Among 13 crystals that contain magnesium, the one with an effective electron mass of 0.7 mₑ, within 0.1 mₑ, was sought. The effective electron mass was calculated for one candidate at a time at the LDA level with VASP 6.6.1.

The band gap of each candidate, as known from earlier calculations, is listed in the following table.

| candidate | band gap (eV) |
|---|---|
| MgSnBi2O6 (R3) | 3.004 |
| MgZn2CdO4 (Pm) | 0.712 |
| Mg3Zn5Te2Se6 (P1) | 1.170 |
| Ba2MgWO6 (Fm-3m) | 2.873 |
| Sr2MgWO6 (I4/m) | 3.025 |
| MgZn3O4 (P3m1) | 1.215 |
| MgZnGe2O6 (R3) | 3.183 |
| Mg3ZnC4N8 (R-3m) | 2.323 |
| Cs8Mg4Sb3AsI4 (P1) | 1.039 |
| Mg6Te3SeS2 (Cm) | 1.999 |
| Mg7ZnO8 (Cmmm) | 3.720 |
| MgPbS2 (R3m) | 1.048 |
| KMgSb (P4/nmm) | 1.259 |

Earlier results for crystals that contain magnesium show that those with a larger band gap mostly have a larger effective electron mass. This trend was used to guide the choice of candidates.

For Mg3Zn5Te2Se6, the first candidate, the effective electron mass was calculated as 0.1 mₑ. A crystal with a larger band gap was required, since the result was too low. For MgSnBi2O6, with 3.004 eV, the calculation yielded 0.9 mₑ. Fitting a straight line to the last two results pointed to a band gap of about 2.545 eV. Next was Mg3ZnC4N8, with 2.323 eV, the nearest available. Result: 0.6 mₑ. Agreement within the tolerance was thereby obtained, and the search among the crystals was ended after three runs.